The question is which share of S replaced by Se brings the maximum zone-centre vibration frequency of ZrHfSi2S2 (P4mm) to 388.59 cm⁻¹, within 2.00 cm⁻¹. It is answered with PET-OMAD-S in UPET. The data set covers 0, 25, 50 and 75 % and no other settings.

First run: at 75 %, 369.64 cm⁻¹.

The first result, from an end setting, was too low. Settings on one side are all that is left. We try 25 % next. The result is 389.52 cm⁻¹.

This is close enough to 388.59 cm⁻¹. The search is complete.

For exactly 388.59 cm⁻¹, interpolation between the runs gives about 27.3 %.